I wanted to find out which of 9 crystals that contain silicon had a maximum zone-centre phonon frequency without LO shift of 1035 cm⁻¹, within 7 cm⁻¹. The candidates were calculated one at a time with rigid-ion Morse in LAMMPS. From earlier calculations, the volume per atom of every candidate was already known. These values are listed below.

| candidate | volume per atom (Å³) |
|---|---|
| TiSiO4 (P6_3mc) | 20.0 |
| ZrSi2O6 (C2/c) | 12.6 |
| TiZn2SiO6 (P4/mmm) | 10.1 |
| ZrSi2GeO8 (I-4) | 9.9 |
| SnSiO4 (P2_12_12) | 10.1 |
| SiGeO4 (I-4m2) | 9.6 |
| SiO2 (C222_1) | 15.2 |
| Mn2SiO4 (spinel) | 10.6 |
| SiSn3O8 (Cmmm) | 11.0 |

Since earlier results for crystals that contain silicon mostly paired a larger volume per atom with a higher maximum zone-centre phonon frequency without LO shift, this was used to decide which candidate to try. The first calculation was for TiZn2SiO6, and the result was 915 cm⁻¹. This was too low, so a crystal with a larger volume per atom was chosen next: SiO2, whose volume per atom was 15.2 Å³. It gave 1115 cm⁻¹. From a straight line through the last two results, the target corresponded to a volume per atom of about 13.2 Å³. Among the candidates left, ZrSi2O6 was nearest at 12.6 Å³. Its result was 1032 cm⁻¹. Since this was close enough to 1035 cm⁻¹, this crystal was the one looked for and the search ended after three runs.